Which of 9 crystals that contain lanthanum has a density of states near the Fermi level of 0.677 states/eV per atom, within 0.010 states/eV per atom? Candidates were calculated one at a time with rSCAN in VASP 6.6.1. The structures used here came from an earlier relaxation with PBEsol. Known values of the mean atomic mass for the candidates were as follows:

```
candidate  structure  mean atomic mass (u)
LaGaInNi        Cmmm                    96
LaGaInPd        Cmmm                   107
LaFeAsO       P4/nmm                    71
LaRu2Ge2      I4/mmm                    97
LaFePO        P4/nmm                    60
KLaZrBiO6      F-43m                    57
LaYTi2O6       Fm-3m                    42
LaPt5         P6/mmm                   186
LaRuBi2O6         R3                    75
```

The choice was guided by earlier results for crystals that contain lanthanum, in which a higher mean atomic mass mostly went with a higher density of states near the Fermi level.

For LaRuBi2O6, the first candidate, the density of states near the Fermi level came out as 0.371 states/eV per atom. Since the value fell short of the target, LaPt5, with its higher mean atomic mass of 186 u, was taken next, giving 0.676 states/eV per atom. That result was within the tolerance, and the search among the crystals ended with this one.